TaSiC2 (P6_3mc): adjusting thickness of a film with (10-10) faces to reach a required mean nearest-neighbour distance

Problem: determine the thickness of a film with (10-10) faces that gives TaSiC2 (P6_3mc) a mean nearest-neighbour distance of 1.8844 Å ± 0.0020 Å. Method: MACE-MPA-0, as run in MACE 0.3.16. The admissible settings are 5.6, 8.4, 11.1 and 13.9 Å, and no values between them are computed.

We begin at 11.1 Å, which yields 1.9221 Å. The value is above the target. Since a single point gives no direction, a second run follows at 8.4 Å. It gives 1.9084 Å. Continuing in the same direction, the next run is at 5.6 Å, giving 1.8852 Å. The result lies within the tolerance of the target value, and the search stops after three runs.